Which thickness of a film with (110) faces gives Y4HfN5 (I4/m) a mean nearest-neighbour distance of 2.3004 Å, within 0.0040 Å, is the question here, and calculations with r2SCAN in the unnamed code settle it. We restrict the runs to 5.3, 10.7, 16 and 21.3 Å, and no intermediate settings are computed.

Starting at 10.7 Å, we find 2.2697 Å.
The value lies below the target. One run alone does not reveal the direction, so we try 21.3 Å next and obtain 2.3005 Å.
This meets the target of 2.3004 Å within the tolerance, so no further runs are needed.